The aim of this numerical experiment is to find, among 16 crystals that contain sulfur, one whose maximum zone-centre phonon frequency without LO shift is 637.44 cm⁻¹ within 20.00 cm⁻¹. The maximum zone-centre phonon frequency without LO shift is calculated with PBE in VASP, one candidate at a time. The table below gives, for each candidate, the volume per atom obtained in earlier calculations.

| candidate | volume per atom (Å³) |
|---|---|
| Hg3S2Cl2 (I2_13) | 27.89 |
| Be2Cd2TeS3 (P3m1) | 22.07 |
| Na4SeS (Amm2) | 22.15 |
| ZnHg2Te2S (P3m1) | 31.12 |
| SnS2 (I-42d) | 30.77 |
| LaLuSO2 (P3m1) | 21.93 |
| CaPbS2 (P4/mmm) | 25.37 |
| CdHgSeS (Pmm2) | 28.39 |
| Nb4CS2N (P-3m1) | 13.73 |
| Zn2BeTeS2 (Imm2) | 20.99 |
| Ge2TeS (Pm) | 26.24 |
| Al2SeS (Pmn2_1) | 25.38 |
| GePbS4 (Cmmm) | 23.88 |
| Zn5CdSe2S4 (P3m1) | 22.24 |
| BeS (wurtzite) | 14.52 |
| BaSrZr2S6 (P-6m2) | 25.35 |

Earlier results for crystals that contain sulfur show that those with a larger volume per atom mostly have a lower maximum zone-centre phonon frequency without LO shift, and this guides the choice of the next candidate. For CdHgSeS, with which the search opens, the result is 233.90 cm⁻¹. Since the result lies below the target, we turn to a crystal with a smaller volume per atom, namely BeS at 14.52 Å³. It gives 595.09 cm⁻¹. Because the last result is too low, we move to Nb4CS2N, whose volume per atom of 13.73 Å³ is smaller. The calculation yields 635.66 cm⁻¹. That agrees with the target of 637.44 cm⁻¹ closely enough, so this is the crystal in question, and the search stops.